## SiGe2Sn (P6_3mc): finding the biaxial strain in the (0001) plane that gives the wanted volume per atom

The task is to find the biaxial strain in the (0001) plane that brings the volume per atom of SiGe2Sn (P6_3mc) to 25.017 Å³, within 0.060 Å³. Calculations with MACE-MPA-0 in MACE 0.3.16 answer it. At present the workflow accepts just the settings -1.6, -0.8, 0, +0.8 and +1.6 %.

We begin with a run at 0 %, which gives 25.587 Å³. The last run leaves the value too high. It is known that stretching a crystal usually gives it more volume. Accordingly, the next run takes −1.6 %, giving 25.019 Å³. This is within the tolerance, so the search ends.